Among 13 crystals of space group R-3, one with an elastic constant C11 of 155 GPa, within 10 GPa, was sought. Each candidate was calculated in turn with PET-MAD-S 1.6 in UPET 0.3.1.

Before the search, the mean nearest-neighbour distance of each candidate was already known from earlier calculations:

| candidate | mean nearest-neighbour distance (Å) |
|---|---|
| Li6MoO6 | 1.912 |
| Al7CCl12 | 2.313 |
| Li2SbPO6 | 1.780 |
| LiBiCl6 | 2.517 |
| Li2MoGeSe6 | 2.527 |
| ZnGeO3 | 1.895 |
| TiZnCl6 | 2.367 |
| PdSnBr6 | 2.608 |
| LiBiBr6 | 2.718 |
| TeSO6 | 1.700 |
| Pt2Bi3Sb | 2.766 |
| GaInS3 | 2.438 |
| Li2MoGeS6 | 2.394 |

For crystals of space group R-3, earlier results indicated that the elastic constant C11 is mostly lower where the mean nearest-neighbour distance is larger. This was used to pick candidates. The search began with Al7CCl12, whose elastic constant C11 came out as 49 GPa. Being too low, this pointed to a crystal with a smaller mean nearest-neighbour distance. The choice was Li6MoO6, with 1.912 Å, and it gave 151 GPa. This crystal met the target of 155 GPa and was therefore the one sought.